The aim is a crystal among 11 crystals of two elements whose density is 7.044 g/cm³, within 0.200 g/cm³. The density is obtained with vdW-DF-cx in VASP for one candidate after another. The candidates and their known mean atomic masses are:

```
candidate           mean atomic mass (u)
KCl (rock salt)                    37.27
AlCl (rock salt)                   31.22
RhO2 (fluorite)                    44.97
TiO (P4/mmm)                       31.93
ZrS (rock salt)                    61.64
SnS2 (CdI2 type)                   60.94
TaF3 (ReO3 type)                   59.49
ScF3 (ReO3 type)                   25.49
TiC (WC type)                      29.94
Zr3Ge (Fm-3m)                      86.58
HgTe (zinc blende)                164.09
```

The choice among crystals of two elements is guided by earlier results. Within crystals of two elements, a higher mean atomic mass mostly comes with a higher density.

The search starts with TaF3, which gives 5.760 g/cm³. With the value too low, the next candidate is Zr3Ge, with a higher mean atomic mass (86.58 u). It yields 7.298 g/cm³. Too high, so the search moves to a lower mean atomic mass. ZrS, with 61.64 u, gives 5.869 g/cm³. Over three runs, no crystal with the wanted mean atomic mass was found. The rule guiding the search, together with the results, puts this value between 61.64 u and 86.58 u. None of the untried candidates lies in that interval. Zr3Ge came closest, at 7.298 g/cm³.